Screening films that contain tellurium for a particular ionisation energy

Among 11 films that contain tellurium, the search is for a crystal with an ionisation energy of 5.58 eV, allowing 0.03 eV. Each candidate's ionisation energy is computed in turn with PBE in GPAW 26.7.0. The following table gives the band gap for every candidate, taken from earlier calculations.

```
candidate             crystal structure                     film  band gap (eV)
AgInTe2(11-20)                      R3m                    4.7 Å           1.47
AlAgTe2(11-20)                     R-3m                    4.1 Å           2.19
ZnHg2Te2Se(100)                   I-4m2                    9.0 Å           0.72
Mg3Cd3Te2SeS3(10-10)               P31m                    6.5 Å           2.12
ZnCd2Te3(100)                     I-4m2                    6.9 Å           1.46
SrSnTe2(001)                          –  13 Å, Sn at the surface           0.79
GeTe(11-20)                         R3m                   10.5 Å           0.68
Ge2SnTe2Se(11-20)                  P3m1                    6.3 Å           0.61
MnCdTe2(11-20)                    P-3m1                    4.2 Å           0.45
Ge2SnTeSe2(11-20)                  P3m1                    4.2 Å           1.02
CdSnTeSe(11-20)                     R3m                    4.3 Å           1.73
```

The choice of candidates is guided by a trend seen in earlier results for films that contain tellurium, in which a larger band gap is mostly accompanied by a higher ionisation energy.

The first calculation, for AgInTe2(11-20), yields 5.39 eV.

The last result lies below the target, which points to a crystal with a larger band gap. CdSnTeSe(11-20), at 1.73 eV, produces 5.12 eV.

Here the rule of thumb fails: CdSnTeSe(11-20) moves the result away from the target, showing that the band gap does not tell the whole story. The search carries on. Since the value is too low, the next candidate should have a larger band gap. AlAgTe2(11-20), with 2.19 eV, gives 5.58 eV.

That matches the target of 5.58 eV, so this crystal is the one being looked for.